At which share of Zr replaced by Hf does the density of ZrN (rock salt) reach 12.176 g/cm³, within 0.300 g/cm³? r2SCAN calculations in VASP answer this. Only the settings 0, 25, 50, 75 and 100 % can be computed.

A first calculation at 100 % returns 13.923 g/cm³. An extreme setting was tried first and returned a value above the target. The search continues on the one side left, with 50 %, which gives 10.498 g/cm³. The linear estimate from the last two runs is about 74 %. The closest setting available is 75 %, which gives 12.189 g/cm³. The result lies close enough to 12.176 g/cm³, within the tolerance, and the search is complete.